We calculate the substitution energy of 8 aluminium-doped crystals one by one with r2SCAN in the unnamed plane-wave code until one reaches 0.50 eV within 0.10 eV. For each candidate, the change in volume per atom is already known from earlier calculations:

| candidate | crystal structure | defect | change in volume (%) |
|---|---|---|---|
| GaInAsN | I2_12_12_1 | Al-doped, cell of 32 atoms | −1.844 |
| Mg2SiSnO6 | R3 | Al-doped, cell of 40 atoms | 1.297 |
| SrPt3P | P4/nmm | Al-doped, cell of 30 atoms | 0.388 |
| CoNiPt2Si4 | Pm | Al-doped, cell of 32 atoms | 1.843 |
| Pd9Sn2Bi | P4/mmm | Al-doped, cell of 24 atoms | −1.573 |
| Ni4Si3Ge | R3 | Al-doped, cell of 32 atoms | −0.688 |
| W2Mo3Si3 | Ibam | Al-doped, cell of 32 atoms | 0.562 |
| Zr5Si3 | P6_3/mcm | Al-doped, cell of 48 atoms | 0.483 |

For aluminium-doped crystals, earlier results show that the substitution energy mostly rises with the change in volume per atom, with a larger change in volume per atom giving a higher substitution energy. This steers the search.

1. The first candidate is Al-doped Ni4Si3Ge, and its substitution energy comes out at −1.72 eV.
2. The result is too low, so we move to a crystal with a larger change in volume per atom: Al-doped Mg2SiSnO6, with 1.297 %. It gives 1.76 eV.
3. A linear estimate from the last two results suggests a change in volume per atom of roughly 0.578 %. The closest remaining candidate is Al-doped W2Mo3Si3, with 0.562 %, whose calculation yielded 0.48 eV.

This is the crystal in question, and the search ends after three runs.